This report tracks a search for the strain along [1-100] under uniaxial stress that brings the volume per atom of MgCd2Te2Se (P3m1) to 32.987 Å³ within 0.010 Å³, using PET-OMat-S in UPET 0.3.1. Only the settings -2.4, -1.6, -0.8 and 0 % are available for runs.

We start at 0 % and obtain 33.181 Å³. It is known that stretching a crystal usually gives it more volume. With the value too high, the next setting is -1.6 %, and it gives 32.988 Å³. That lies within tolerance of the target of 32.987 Å³. The search ends after two runs.